Among 11 crystals with the zinc-blende structure, the search looks for a density of 6.137 g/cm³, allowing 0.100 g/cm³. Each candidate is calculated separately with CHGNet 0.3.0 in the chgnet package.

The following table gives the mean atomic mass of each candidate, known before the search.

| candidate | mean atomic mass (u) |
|---|---|
| CdO | 64.2 |
| HgS | 116.3 |
| CdSe | 95.7 |
| BP | 20.9 |
| TiGe | 60.2 |
| SnS | 75.4 |
| TlF | 111.7 |
| ZnTe | 96.5 |
| BeS | 20.5 |
| SiC | 20.0 |
| BAs | 42.9 |

Among crystals with the zinc-blende structure, a higher mean atomic mass has mostly gone with a higher density in earlier results. The search uses this as a guide. First, CdSe is calculated. Result: 5.319 g/cm³. Since the value is below the target, the search moves to a higher mean atomic mass. HgS, at 116.3 u, yields 7.156 g/cm³. Fitting a straight line to the last two points places the target near a mean atomic mass of 104.9 u. TlF, with 111.7 u, is nearest among those left and yields 6.179 g/cm³. TlF meets the target of 6.137 g/cm³ with 6.179 g/cm³, after three runs.